Which of 13 crystals of space group Cm has a transverse speed of sound of 2.54 km/s, within 0.06 km/s? Candidates are calculated one by one with MACE-MPA-0 in MACE. For each candidate, volume per atom is already known from earlier calculations:

```
candidate    volume per atom (Å³)
In3AuSn                    25.489
BaSrSb2O6                  15.415
Zn2CdHgS4                  23.265
Cd2MoSiO7                  14.383
GaSn11                     27.662
Zn3CdHg2S6                 23.372
Lu2ScNbO7                  15.507
ZnHg3Se4                   29.021
AlGa2SbN2                  17.973
Co2Pt5RuSi8                14.268
MnHgS2                     24.709
Al2GaInSb4                 31.295
VMoGe3As                   15.313
```

Earlier results for crystals of space group Cm show that a larger volume per atom mostly comes with a lower transverse speed of sound. This guides the choice of candidate.

Starting with BaSrSb2O6, the transverse speed of sound comes out as 2.43 km/s. Result too low. Next candidate Cd2MoSiO7, volume per atom 14.383 Å³, smaller than before. Result 2.54 km/s. That matches the target of 2.54 km/s, so this crystal is the answer. Search closed after two runs.